**Finding the biaxial strain in the (001) plane at which NiSi2 (fluorite) reaches the wanted mean nearest-neighbour distance**

The task is to find the biaxial strain in the (001) plane giving NiSi2 (fluorite) a mean nearest-neighbour distance of 2.3249 Å, to within 0.0007 Å. Runs are done with r2SCAN in VASP 6.6.1. The available settings are limited to -1.5, -0.75, 0, +0.75 and +1.5 %.

The first run, at +1.5 %, gives 2.3382 Å.

It is known that stretching a crystal usually moves its atoms apart. With the value too high, the next setting is +0.75 %, and it gives 2.3339 Å.

The last two runs, joined by a straight line, point to about −0.82 %. The nearest setting available is −0.75 %, which gives 2.3289 Å.

A linear estimate from the last two runs puts the target near −1.95 %. We run at −1.5 %, the closest available setting, and get 2.3249 Å.

2.3249 Å at −1.5 % meets the target of 2.3249 Å. Total: four runs.

Runs to date, in order of execution:

```
strain (%)  mean nearest-neighbour distance (Å)
1.5                                      2.3382
0.75                                     2.3339
−0.75                                    2.3289
−1.5                                     2.3249
```